This section seeks the pressure for which H4C9N2O (C2/m) attains a minimum direct gap of 1.337 eV, allowing a deviation of 0.006 eV. The minimum direct gap is calculated with vdW-DF-cx using VASP. The crystal structures used in these calculations had previously been relaxed with HSE06+D3. Runs were possible at 0, 0.5, 1, 1.5 and 2 GPa only, and the discussion below is confined to these settings.

At 0 GPa, the initial calculation yields a value of 1.466 eV. With the initial run placed at the end of the range and its result lying above the target, every remaining candidate setting lies on a single side. Of these, 1 GPa is taken next, and it gives 1.386 eV. A straight line through the last two results reaches the target at about 1.61 GPa. The nearest available setting is 1.5 GPa, which gives 1.353 eV. The previous step brought the value closer to the target without reaching it. Continuing in the same direction, a run at 2 GPa yields 1.322 eV. It follows that none of the available settings satisfies the criterion. The target of 1.337 eV lies between the values obtained at 1.5 GPa and 2 GPa, two neighbouring settings, but each deviates by more than the tolerance. The smaller deviation belongs to 2 GPa, at 1.322 eV. By linear interpolation, the target would be reached at approximately 1.76 GPa.